At which pressure does the lattice parameter a of ScAlP2 (P3m1) reach 3.956 Å, within 0.004 Å? We answer this with PBE calculations in Quantum ESPRESSO. Only the settings 0, 1, 2 and 4 GPa are available, so the search is limited to these values.

The search opens with a run at 0 GPa, which gives 4.031 Å. So far the result is too high. We know that pressure usually shortens the lattice parameters, so the next run uses 2 GPa. It gives 3.992 Å. A straight line through the last two runs reaches the target at about 3.8 GPa. The nearest available setting is 4 GPa, which gives 3.957 Å. With 3.957 Å at 4 GPa, the target is met. In total we needed three runs.